Finding a crystal with the wanted density among crystals that contain zirconium

Among 12 crystals that contain zirconium, we want one whose density comes to 8.582 g/cm³, within 0.200 g/cm³. Calculations run one candidate at a time with r2SCAN in VASP 6.6.1. Below is the mean atomic mass for all candidates, known before the search starts.

| candidate | structure | mean atomic mass (u) |
|---|---|---|
| ZrSi3O8 | Fmm2 | 25.3 |
| ZrRuTe | half-Heusler | 106.6 |
| Zr2HfTiO8 | P-1 | 44.7 |
| Zr5CuSn3 | P6_3/mcm | 97.3 |
| ZrSiO4 | I4_1/a | 30.6 |
| ZrHfPdSi | Pm | 101.1 |
| ZrSeS | Imma | 67.4 |
| ZrTiV2Si4 | Pmm2 | 44.2 |
| Zr3Ge3N8 | R3 | 43.1 |
| ZrWSi | P-62m | 101.0 |
| Sc5ZrVTe2 | Amm2 | 69.1 |
| ZrTaNbN3 | Imm2 | 67.9 |

In earlier results for crystals that contain zirconium, the ones whose mean atomic mass is higher mostly have a density that is higher, so the mean atomic mass is a useful guide here.

To start, we calculate Zr2HfTiO8 and get 6.124 g/cm³.

Below the target. Sc5ZrVTe2 has a higher mean atomic mass, 69.1 u, and gives 5.062 g/cm³.

This time the rule of thumb did not hold: Sc5ZrVTe2 took us further from the target. So the mean atomic mass is not all that matters here. The search goes on. A higher mean atomic mass is sought next because the value is too low, and ZrRuTe, with a mean atomic mass of 106.6 u, gives 8.521 g/cm³.

We have our answer: ZrRuTe, with 8.521 g/cm³. That took three runs.